**The Fermi velocity of crystals of the Cu3Au type and the selection of a candidate**

We looked for a crystal with a Fermi velocity of 3.619 ×10⁵ m/s, within 0.400 ×10⁵ m/s, among 13 crystals of the Cu3Au type. Each candidate was calculated in turn with rSCAN in GPAW. All structures used here had first been relaxed with PBEsol.

The values of the mean atomic mass, known in advance for each candidate, are collected below.

```
candidate	mean atomic mass (u)
NiAg3	96
Co3W	90
Ag3Bi	133
FeNi3	58
InAg3	110
Co3Mo	68
ZnAg3	97
NbCo3	67
BaBi3	191
Ag3Sn	111
NiAu3	162
ScPt3	158
TaCo3	89
```

Previous results had indicated that, among crystals of the Cu3Au type, a higher mean atomic mass usually meant a higher Fermi velocity, and candidates were chosen with this in view. Starting with ScPt3, the calculation gave 4.110 ×10⁵ m/s. Too high a value led to Ag3Bi, whose mean atomic mass of 133 u was lower. The calculation gave 11.346 ×10⁵ m/s. Contrary to the rule of thumb, Ag3Bi gave a value further from the target. The mean atomic mass was thus not the only factor, and the search continued. Since the result was too high, the search moved to FeNi3, a crystal with a lower mean atomic mass of 58 u. Its value was 3.942 ×10⁵ m/s. The crystal examined last was accordingly the one being looked for.